Target: a maximum zone-centre phonon frequency without LO shift of 852.38 cm⁻¹ ± 30.00 cm⁻¹, sought among 10 crystals of space group Pmmm. Each candidate is a separate MACE-MPA-0 calculation in MACE. The table below lists the mean nearest-neighbour distance of each candidate, taken from earlier calculations.

```
candidate    mean nearest-neighbour distance (Å)
LiTa2Au                                   2.6757
Ga2Ni3Ag3                                 2.6311
Mn3In2Ru3C2                               2.1787
FePd2Pt3                                  2.7306
Si3SnO8                                   1.8136
Fe3Co3Pt2                                 2.5952
Zr2HfSiO8                                 1.9859
BaSrZrPbO6                                2.2887
Mg2Co3Ni3C2                               2.0432
HfMoB4                                    2.0007
```

Earlier results for crystals of space group Pmmm show that those with a larger mean nearest-neighbour distance mostly have a lower maximum zone-centre phonon frequency without LO shift, and this guided the choice of candidates.

1. The first candidate is Ga2Ni3Ag3, with a maximum zone-centre phonon frequency without LO shift of 208.25 cm⁻¹.
2. With the result too low, the next choice is Si3SnO8, which has a smaller mean nearest-neighbour distance (1.8136 Å). The calculation gives 939.89 cm⁻¹.
3. On a linear estimate the target corresponds to a mean nearest-neighbour distance of about 1.9114 Å. Among those left, Zr2HfSiO8 lies closest with 1.9859 Å. Its result is 856.27 cm⁻¹.

As this is close enough to the target of 852.38 cm⁻¹, no further crystals were examined.